Finding the biaxial strain in the (11-20) plane that gives ZrRuC (P-62m) a chosen volume per atom

This search asks which biaxial strain in the (11-20) plane gives ZrRuC (P-62m) a volume per atom of 12.55 Å³, with a tolerance of 0.04 Å³. The answer comes from a series of calculations with PBE in Quantum ESPRESSO. Only -2.4, -1.2, 0, +1.2 and +2.4 % are available as settings for the runs, and any answer must be chosen from among them.

To get started, we calculate at 0 % and obtain 12.72 Å³. With a value that is too high, we can use what physics tells us to pick the next setting. In this case stretching a crystal usually gives it more volume, which points toward −2.4 %, and that setting gives 12.39 Å³.

A straight line through the last two runs reaches the target at about −1.2 %. The nearest setting available is −1.2 %, and it gives 12.54 Å³. That result is close enough to the target, 12.55 Å³, and the search ends after three runs.